## Matching a wanted elastic constant C12 across crystals of space group R3m

The task: find one of 12 crystals of space group R3m whose elastic constant C12 is 174.83 GPa, within 5.00 GPa. We calculate candidates one by one with SevenNet-0 in SevenNet.

Earlier calculations give the volume per atom of each candidate. The table lists them.

\begin{tabular}{lr}
\hline
candidate & volume per atom (Å³) \\
\hline
LiGaSe2 & 24.2 \\
TiMoC & 12.7 \\
Al2SbAs & 26.6 \\
HfTaC & 15.1 \\
In7Sb2P5 & 29.1 \\
Sc2Zn2CdO6 & 13.3 \\
Si9Ge & 20.7 \\
BaZrO2 & 21.0 \\
Al2In2SbAs3 & 27.9 \\
ScZnAlO4 & 11.1 \\
Al2Ga5Sb4P3 & 25.7 \\
Hf2Ti2MoN5 & 10.5 \\
\hline
\end{tabular}

Earlier data on crystals of space group R3m show a trend. Those with a larger volume per atom mostly have a lower elastic constant C12. We let this trend guide the search. Candidate one is BaZrO2. The calculation gives 101.65 GPa. Below the target. Next comes ScZnAlO4, with a smaller volume per atom of 11.1 Å³. It gives 126.26 GPa. Too low. Hf2Ti2MoN5 has a smaller volume per atom, 10.5 Å³. Its result is 172.05 GPa. This is the crystal we are looking for, so the search ends.